Films that contain oxygen: search for a crystal with the required ionisation energy

Among 13 films that contain oxygen, a crystal with an ionisation energy of 6.24 eV (tolerance 0.20 eV) was sought. Each candidate was calculated in turn with HSE03 in the unnamed code. The structures were not relaxed in these runs. They had been relaxed earlier with PBE.

Previously calculated band gaps of the candidates are listed below.

<table>
<tr><th>candidate</th><th>crystal structure</th><th>film</th><th>band gap (eV)</th></tr>
<tr><td>Sr2ZrSnO6(100)</td><td>P4/mbm</td><td>5.8 Å</td><td>3.92</td></tr>
<tr><td>CO2(001)</td><td>P4_12_12</td><td>9.9 Å</td><td>7.38</td></tr>
<tr><td>MgZn3O4(11-20)</td><td>R-3m</td><td>6.1 Å</td><td>1.74</td></tr>
<tr><td>TiWO5(100)</td><td>Pmn2_1</td><td>3.8 Å</td><td>4.00</td></tr>
<tr><td>TiNiO3(0001)</td><td>R-3</td><td>9.2 Å</td><td>3.39</td></tr>
<tr><td>ZnAlInO4(11-20)</td><td>R3m</td><td>4.9 Å</td><td>2.41</td></tr>
<tr><td>ScTaO4(010)</td><td>C2/c</td><td>16.2 Å</td><td>4.89</td></tr>
<tr><td>SrZn2CdO4(110)</td><td>–</td><td>9 Å, Sr at the surface</td><td>0.90</td></tr>
<tr><td>NaNbO3(10-11)</td><td>R-3</td><td>17.9 Å</td><td>5.09</td></tr>
<tr><td>SrTiO3(100)</td><td>I4/mcm</td><td>11.1 Å</td><td>3.76</td></tr>
<tr><td>CaZn2CdO4(110)</td><td>–</td><td>9 Å, Ca at the surface</td><td>1.40</td></tr>
<tr><td>V2Tl4O7(10-10)</td><td>P-3m1</td><td>15.8 Å</td><td>3.36</td></tr>
<tr><td>Ba2MnO3(001)</td><td>C2/c</td><td>19.0 Å</td><td>1.70</td></tr>
</table>

Earlier results for films that contain oxygen showed that those with a larger band gap mostly had a higher ionisation energy. This trend was used to choose the next candidate.

The search started with TiNiO3(0001), which gave 6.53 eV. The value was above the target. V2Tl4O7(10-10) followed, with a smaller band gap of 3.36 eV, and yielded 6.14 eV. This crystal satisfied the criterion, and the search was closed.